## Picking a crystal from crystals of space group I-42m by its minimum direct gap

The question is which of 10 crystals of space group I-42m has a minimum direct gap of 0.919 eV, within 0.200 eV. I calculated candidates one at a time using HSE06 in VASP 6.6.1. Structure relaxation was done earlier with PBEsol, and I kept those structures here.

I had the mean atomic mass for every candidate beforehand. Here it is:

```
candidate   mean atomic mass (u)
ZrHf2TiO8                  52.01
ZrHf2TiSe8                 93.99
KScTi2O6                   27.58
ZrHf2TiS8                  62.71
CdCu2GeSe4                 78.50
NaLaTi2O6                  35.36
KLi2AsO4                   23.99
NaLaSn2O6                  49.53
B4AsP3                     26.39
KLaTi2O6                   36.97
```

Earlier results for crystals of space group I-42m show that those with a higher mean atomic mass mostly have a smaller minimum direct gap. I used this to guide the choice.

First candidate: ZrHf2TiO8, with 5.200 eV. Too high. I moved to ZrHf2TiSe8, whose mean atomic mass is higher at 93.99 u, and got 1.100 eV. That matches the target of 0.919 eV within the tolerance, so this crystal is the one, found after two runs.